### Screening crystals that contain cobalt for a crystal with a given longitudinal speed of sound

We screen 11 crystals that contain cobalt for a longitudinal speed of sound of 5.9 km/s, allowing 0.1 km/s, with sequential PBEsol calculations in VASP. For every candidate, the mean atomic mass is already known and appears in the table below.

```
candidate            mean atomic mass (u)
CoNiSi2 (P4/mmm)                       43
NbCo2Pt (P4/mmm)                      101
VAlCo2 (Heusler)                       49
Al3CoCu (P3m1)                         41
CoCu (P-3m1)                           61
Co2Ag (I4/mmm)                         75
FeCoNi (I4mm)                          58
TiCo2Mo (Cmmm)                         65
Co2NiAg (P4/mmm)                       71
Nb4Co4SiGe3 (P-43m)                    71
Co3Ge (Cu3Au type)                     62
```

The choice of candidates follows a trend seen in earlier results for crystals that contain cobalt. In these, a higher mean atomic mass usually comes with a lower longitudinal speed of sound.

1. The first candidate is Co3Ge, whose longitudinal speed of sound comes out at 5.2 km/s.
2. The value falls short of the target. We therefore choose CoNiSi2, whose mean atomic mass is lower at 43 u, and obtain 6.4 km/s.
3. From a straight line through the two most recent results, the target corresponds to a mean atomic mass of about 51 u. The closest remaining crystal is VAlCo2 (49 u), with a result of 7.1 km/s.
4. The rule of thumb fails for VAlCo2, whose result lies further from the target. The mean atomic mass alone thus does not determine the result, and we continue. A higher mean atomic mass should lower the result, so we calculate CoCu, with 61 u, and find 5.7 km/s.
5. A linear estimate from the last two results places the target near a mean atomic mass of 59 u. The nearest remaining candidate, FeCoNi with 58 u, yields 5.9 km/s.

With this result inside the tolerance, the search identifies this crystal and concludes after five runs.